The question here is at which biaxial strain in the (001) plane the volume per atom of Si4SnC5 (Imm2) reaches 11.130 Å³, within 0.010 Å³. We answer it with PBEsol calculations in ABINIT 10.8.3. Keep in mind that runs are possible only at -1, -0.5, 0, +0.5 and +1 %, and at no other setting.

At 0 %, our first calculation comes out at 11.273 Å³. The value so far is too high. We know that stretching a crystal usually gives it more volume, so the next setting should be on the side this points to. That is -0.5 %, and it gives 11.202 Å³. If we draw a straight line through the last two points, it hits the target near -1.01 %. So we run at -1 %, the closest available setting, and get 11.131 Å³. That falls within the tolerance, so we are done.